Which pressure gives TaNbO5 (I4mm) a mean nearest-neighbour distance of 1.875 Å, within 0.002 Å? To find out, we calculate the mean nearest-neighbour distance with PBEsol in CP2K at several settings. We can carry out runs at 0, 2, 4, 6 and 8 GPa and at no other settings.

Our first calculation is made at 0 GPa. It gives 1.899 Å. So far the value is too high. Physics gives a clear hint here: pressure usually brings the atoms closer together. Following that hint, we move to 2 GPa and obtain 1.891 Å. By a straight-line estimate from the two latest runs, we need about 6.0 GPa. The closest setting is 6 GPa, which gives 1.876 Å. We have our answer: 6 GPa, giving 1.876 Å. It took three runs to get there.

The following table summarizes each run described so far, keeping the order in which they were made.

| pressure (GPa) | mean nearest-neighbour distance (Å) |
|---|---|
| 0 | 1.899 |
| 2 | 1.891 |
| 6 | 1.876 |